Calculations with PET-OMat-S in UPET 0.3.1 are run on 11 crystals that contain indium, one after the other, until one has a transverse speed of sound of 3.21 km/s within 0.09 km/s. The candidates and their known mean atomic mass are listed here.

```
candidate    structure  mean atomic mass (u)
AlGaInTe2S2         Pm                  75.8
AlIn2AsP2         P3m1                  65.6
AlInCdO4           R3m                  45.5
CaAlIn           P-4m2                  60.6
AlInAsP           Pmm2                  61.9
InNi4Ge3         Im-3m                  70.9
Ga5InP6           Pmm2                  54.1
InNi2Sn        Heusler                  87.7
Ga2InN3           P3m1                  49.4
Ga4InAs5           R3m                  76.8
Sc2AlIn3N6        P2/m                  45.4
```

Among crystals that contain indium, earlier results link a higher mean atomic mass to a lower transverse speed of sound in most cases. We use this to choose.

A first calculation on AlGaInTe2S2 gives 1.42 km/s.

To bring the value up, a crystal with a lower mean atomic mass is chosen. This is Ga2InN3 (49.4 u), which gives 3.66 km/s.

A linear estimate from the last two results gives a mean atomic mass of about 54.7 u. The closest remaining candidate is Ga5InP6 (54.1 u), which gives 3.27 km/s.

This meets the target of 3.21 km/s. The search ends here.